Pb3SeS2 (P-3m1): finding the biaxial strain in the (0001) plane that gives the wanted volume per atom

The question here is which biaxial strain in the (0001) plane gives Pb3SeS2 (P-3m1) a volume per atom of 25.814 Å³, within 0.040 Å³. I calculated it with PBEsol in VASP. The only settings available for runs are -3, -2, -1 and 0 %.

The first run, at 0 %, gives 26.574 Å³. The result so far is too high. Since stretching a crystal usually gives it more volume, I moved to −2 %, which gives 26.070 Å³. The linear estimate from the last two points is about −3.0 %. I ran the closest available setting, −3 %, and got 25.809 Å³. That is within the tolerance, so the search ends here.